Finding a match for a given density in crystals that contain tin

Task: find which of 12 crystals that contain tin has a density of 13.7 g/cm³, within 0.3 g/cm³. The density is calculated for one candidate at a time, with PBE in VASP. For every candidate, the mean atomic mass is known in advance. It is given below.

| candidate | mean atomic mass (u) |
|---|---|
| Si2Sn (F-43m) | 58.3 |
| NbSnTe4 (P6/mmm) | 120.3 |
| ZnSn4N (P-6m2) | 92.4 |
| Si6Sn (Im-3m) | 41.0 |
| Ta2Sn (CdI2 type) | 160.2 |
| BeSnC (P4/nmm) | 46.6 |
| Ta2Sn (cubic Laves) | 160.2 |
| Sn2F (Pnnm) | 85.5 |
| BaSn2 (P-3m1) | 124.9 |
| Cd3SnS4 (I4/mmm) | 73.0 |
| AgSn2 (Cmmm) | 115.1 |
| Sn4H (Im-3m) | 95.2 |

Guide for the choice: among crystals that contain tin, a higher mean atomic mass has mostly come with a higher density in earlier results.

We start with Sn4H. Result: 6.6 g/cm³. Too low, so we look for a higher mean atomic mass. Ta2Sn (CdI2 type) has 160.2 u. It gives 13.7 g/cm³. This is the crystal in question, and the search is done.